Which of the crystals that contain germanium has the wanted band gap

Which of 14 crystals that contain germanium reaches a band gap of 3.570 eV, within 0.100 eV? PBEsol calculations in Quantum ESPRESSO test one candidate at a time. The structures were relaxed beforehand with LDA, a different method. Each candidate's mean atomic mass is known beforehand and listed below.

```
candidate            structure  mean atomic mass (u)
Mg2SiGeN4                   Pc                 25.67
GePb3C2                   P3m1                119.71
GeO2                    rutile                 34.88
Cs2Ge2I3Br3                 Cm                103.15
Cs2Ge2Br3Cl3                Cm                 75.71
SiGe2Sn                    R3m                 73.01
ZrGeO3        cubic perovskite                 42.37
Co2NiGe2                  P3m1                 64.36
GeO2                    P6_222                 34.88
CoGe                     P2_13                 65.78
Mo6SiGe                   Pm-3                 84.55
Si9Ge                      R3m                 32.54
Si2GeO6                   C222                 24.98
Si3Ge5                     R3m                 55.93
```

Among crystals that contain germanium, those whose mean atomic mass is higher have mostly shown a smaller band gap in earlier results. The search uses this as a guide. The first candidate, Si3Ge5, gives 0.210 eV. The result is too low. Next comes Si2GeO6, whose mean atomic mass is lower (24.98 u). It gives 4.762 eV. From the last two results, a straight line points to a mean atomic mass near 33.08 u. Si9Ge is nearest among those left, with 32.54 u, and gives 0.408 eV. The linear estimate from the last two results is a mean atomic mass of about 27.05 u. The closest remaining candidate is Mg2SiGeN4, at 25.67 u: 3.604 eV. This crystal fits the target, so the search stops here.